Finding a crystal with a given bulk modulus among crystals that contain tantalum

Exercise: which of 13 crystals that contain tantalum has a bulk modulus of 310.4 GPa, within 8.0 GPa? The bulk modulus is calculated with PET-OMAD-S in UPET, one candidate at a time.

Each candidate's formation energy is known from earlier calculations and is shown in the table.

```
candidate  structure  formation energy (eV/atom)
TaAu          P4/mmm                      -0.099
TaVWP3            Cm                      -0.819
HfTa3Si8        Amm2                      -0.465
Ta3AlC         Pm-3m                      -0.285
TaNbTe5           Pm                       0.035
TaNbW2          C2/c                      -0.034
Ta4BC         P4/mcc                      -0.396
YTaGa3Ag3      P-4m2                      -0.143
Ta5Mo           Cmmm                      -0.064
HfTaV2N4        P3m1                      -1.367
TiTa4NbC6         Cm                      -0.753
Ta3VW2N6        Pmm2                      -1.049
TaNbN2          P2/m                      -1.152
```

What do earlier results tell us? For crystals that contain tantalum, the bulk modulus is mostly lower when the formation energy is higher. We pick candidates with this in mind. For TaAu, the first candidate, we get 202.7 GPa. The value falls short of the target. Next is TiTa4NbC6, with a lower formation energy, namely -0.753 eV/atom. The calculation gives 289.1 GPa. A straight line through the last two results puts the target at a formation energy of about -0.914 eV/atom. Of the crystals left, TaVWP3 comes nearest, with -0.819 eV/atom. It gives 204.8 GPa. For TaVWP3 the value moved the wrong way. The rule of thumb fails here. The formation energy alone does not decide the result. We continue. We are too low. A crystal with a lower formation energy should help. TaNbN2 has -1.152 eV/atom and gives 305.2 GPa. This matches the target of 310.4 GPa, so this crystal is the answer.